The aim is to identify, among 17 single layers, a crystal whose ionisation energy is 8.225 eV within 0.100 eV. Candidates are calculated sequentially with LAK, using VASP.

Earlier calculations give the following values of band gap for the candidates.

```
candidate     band gap (eV)
SrBiS2F               1.399
InSe                  1.837
W3MoS8                1.747
Bi2Se3                1.386
PtS2                  2.171
BiI3                  2.928
AlTe                  1.840
HfO2                  5.585
GeBiSbTe2Se2          1.004
LiIO4                 3.419
GaS                   3.006
GeS2                  2.122
Sc2Ge2S5              1.574
PtSeS                 1.761
LiBiCl4               3.381
GeBiSbTe4             0.996
AlS                   2.350
```

Within single layers, earlier results associate a larger band gap mostly with a higher ionisation energy, which guides the choice. Starting with AlTe, the calculated ionisation energy is 4.947 eV. This is below the target, so a crystal with a larger band gap is taken next: HfO2, with a band gap of 5.585 eV. It gives 8.271 eV. With this result the target of 8.225 eV is met within the tolerance, and the search among the crystals ends here.